# Finding a crystal with a given elastic constant C11 among crystals that contain aluminium

Among 9 crystals that contain aluminium, which one has an elastic constant C11 close to 111 GPa? We accept anything within 8 GPa. Each run is a PBEsol calculation in the unnamed code. We start from what earlier calculations give us. That is the formation energy of every candidate, listed below.

```json
[
  {"candidate": "AlGa3In2Sb6 (P3m1)", "formation energy (eV/atom)": -0.085},
  {"candidate": "Lu6AlGaO12 (R-3)", "formation energy (eV/atom)": -3.334},
  {"candidate": "AlGaInAs3 (P6_3mc)", "formation energy (eV/atom)": -0.280},
  {"candidate": "TiAlIr (I4mm)", "formation energy (eV/atom)": -0.726},
  {"candidate": "Al3GaO6 (R-3)", "formation energy (eV/atom)": -2.724},
  {"candidate": "AlCu2Ag (F-43m)", "formation energy (eV/atom)": -0.080},
  {"candidate": "AlGa5As2P4 (P3m1)", "formation energy (eV/atom)": -0.238},
  {"candidate": "Al4GaCo5 (P4/mmm)", "formation energy (eV/atom)": -0.564},
  {"candidate": "Al4Ni5Cu (P4/mmm)", "formation energy (eV/atom)": -0.549}
]
```

For crystals that contain aluminium, a higher formation energy mostly goes with a lower elastic constant C11. That is what earlier results show. So it guides which candidate we pick.

The first candidate is AlGa3In2Sb6. Its elastic constant C11 comes out at 83 GPa. Too low. We move to AlGaInAs3, whose formation energy is lower at −0.280 eV/atom. That gives 113 GPa. That result falls inside the tolerance. The search ends here with this crystal, after two runs.